For SiGeO4 (I4_1md), the density should reach 5.52 g/cm³, give or take 0.02 g/cm³. The setting varied is the biaxial strain in the (001) plane, and each run uses PBEsol in the unnamed code. Runs are available only at the following settings: -3, -1.5, 0, +1.5 and +3 %.

Starting at 0 %, the calculation gives 5.28 g/cm³.
Going to -1.5 % is the natural next step, because the value is too low and stretching a crystal usually lowers its density. The run at -1.5 % gives 5.40 g/cm³.
A linear estimate based on the last two runs suggests -3.0 %. Since -3 % is the nearest setting available, that is where the next run goes. It gives 5.51 g/cm³.
That falls within the tolerance, which completes the search in three runs.